At which pressure does the lattice parameter c of AlAuO2 (R-3m) reach 18.8724 Å, within 0.0200 Å? Calculations with PBE in VASP 6.6.1 are used to find out. Runs can be done only at 0, 1.5, 3 and 6 GPa, and at no other settings.

First up is 6 GPa, giving 18.6653 Å. So far the result is too low, and pressure usually shortens the lattice parameters. That points to 3 GPa, and the run there gives 18.8279 Å. Using a straight line through the two latest runs, the estimate is about 2.2 GPa. The nearest setting available is 1.5 GPa. Result: 18.9198 Å. This one has no exact answer. 1.5 GPa and 3 GPa sit next to each other and their results enclose 18.8724 Å, but both are outside the tolerance. 3 GPa gives the closest value, 18.8279 Å. Drawing a straight line between the two results, the target would be reached at around 2.3 GPa.